The question is which of 10 crystals of space group R-3m has a density of 8.93 g/cm³, within 0.30 g/cm³. The density is calculated with LDA in SIESTA, one candidate at a time. The table lists the known mean atomic mass for each candidate.

| candidate | mean atomic mass (u) |
|---|---|
| NiW | 121.27 |
| In2S3 | 65.16 |
| NaAs3 | 61.94 |
| TiCuO2 | 35.85 |
| Ca3P2O8 | 23.86 |
| Ta2Nb2MoC5 | 70.37 |
| CaHgO2 | 68.17 |
| NbCu | 78.23 |
| In2Ni3S2 | 67.12 |
| TaMo3N4 | 65.60 |

To pick the next candidate, it helps that earlier results for crystals of space group R-3m show the density mostly rising with the mean atomic mass: a higher mean atomic mass tends to mean a higher density.

Starting with CaHgO2, the result is 6.99 g/cm³.

That is too low, so a crystal with a higher mean atomic mass comes next: NbCu, whose mean atomic mass is 78.23 u. It gives 8.99 g/cm³.

It falls within the tolerance, so the crystal has been found.